Choosing the shear strain between [010] and [001] for WMoTe4 (P2_1/m) to reach a set mean nearest-neighbour distance

This search looks for the shear strain between [010] and [001] that brings the mean nearest-neighbour distance of WMoTe4 (P2_1/m) to 2.728 Å, with a tolerance of 0.001 Å, using PBE+D3(BJ) calculations run in VASP. Only the settings 0, +1.5, +3 and +4.5 % were available for the runs.

A first calculation at +1.5 % gives a value of 2.735 Å. This is too high, and a single run does not show which way to go. A second run at 0 % gives 2.737 Å.

The last step went the wrong way, so the next run is at +4.5 %, on the other side. It gives 2.728 Å. The search is therefore complete after three runs.